Selecting from crystals that contain titanium by maximum zone-centre phonon frequency without LO shift

The task: find which of 11 crystals that contain titanium reaches a maximum zone-centre phonon frequency without LO shift of 375.5 cm⁻¹, within 20.0 cm⁻¹, calculating one candidate at a time with PET-OMAD-S in UPET.

The table lists the known mean atomic mass of every candidate.

```
candidate,mean atomic mass (u)
TiAgIr2 (P4/mmm),135.04
TiW2Si3Ge3 (Cm),79.74
TiTaSi2 (P-6m2),71.25
TiAlRu (Amm2),58.64
Ti2TaW3 (P3m1),138.03
TiPtSi (half-Heusler),90.34
TiVC2 (P-6m2),30.71
TiWO5 (Pmm2),44.53
Ti2ZnN2 (P4mm),37.83
TiAlCu2 (Heusler),50.49
Cs4TiSe4 (P-43m),99.49
```

In earlier results for crystals that contain titanium, mean atomic mass and maximum zone-centre phonon frequency without LO shift mostly move in opposite directions, a higher mean atomic mass coming with lower values of maximum zone-centre phonon frequency without LO shift. The next candidate is chosen accordingly.

The search starts with TiWO5: 952.9 cm⁻¹.

This is more than the target, which points toward a higher mean atomic mass. Ti2TaW3, with 138.03 u, gives 289.6 cm⁻¹.

A linear estimate from the last two results points to a mean atomic mass of about 125.92 u. The nearest remaining candidate is TiAgIr2, at 135.04 u, which gives 223.5 cm⁻¹.

Against the rule of thumb, TiAgIr2 moved the result away from the target. The mean atomic mass alone does not decide, and the search continues. Since the value is too low, we look for a lower mean atomic mass. Cs4TiSe4 has 99.49 u. It gives 326.3 cm⁻¹.

A straight line through the last two results puts the target at a mean atomic mass of about 82.48 u. Of the crystals left, TiW2Si3Ge3 comes nearest (79.74 u), and it gives 367.7 cm⁻¹.

This crystal is the one looked for, found after five runs.